A crystal with the wanted elastic constant C44 among crystals that contain oxygen

The target was an elastic constant C44 of 21 GPa, within 3 GPa. The candidates were 12 crystals that contain oxygen. I calculated one at a time, with PBE in SIESTA 5.4.2. Earlier calculations give the formation energy for each candidate:

```
candidate	structure	formation energy (eV/atom)
NbO2	P4_2/mnm	-2.548
CsAu3O2	P-3m1	-0.397
SrZnO2	P4/mmm	-1.903
Mg2SiO4	spinel	-2.805
ScZnInO4	R3m	-2.157
CdCuO2	P-4m2	-0.859
CuPbO2	P4/mmm	-0.750
WO3	ReO3 type	-2.153
YGaO3	P3m1	-2.667
CdCoO2	P-4m2	-0.888
TiInO3	cubic perovskite	-2.163
MgZnO2	P-6m2	-2.060
```

Earlier results help here. For crystals that contain oxygen, those with a higher formation energy mostly show a lower elastic constant C44. So the formation energy guides the search.

1. First up was WO3. The result was 69 GPa.
2. The value was too high, so the next candidate needed a higher formation energy. CdCoO2 has -0.888 eV/atom. Its result was 19 GPa.

This one fits, so I stopped here.